# Finding the strain along [1-100] under uniaxial stress that gives TiSiC2 (P3m1) the wanted bulk modulus

At which strain along [1-100] under uniaxial stress does TiSiC2 (P3m1) have a bulk modulus of 169.7 GPa? We accept a deviation of 0.7 GPa. The calculations use PBEsol in Quantum ESPRESSO. Pick the setting from this list: -1, 0, +1 and +2 %. Other values cannot be run.

The first run is at 0 %. It gives 179.6 GPa. The result is above the target. To find the direction, we run at +2 %. This gives 169.4 GPa. That meets the target of 169.7 GPa. No more runs are needed.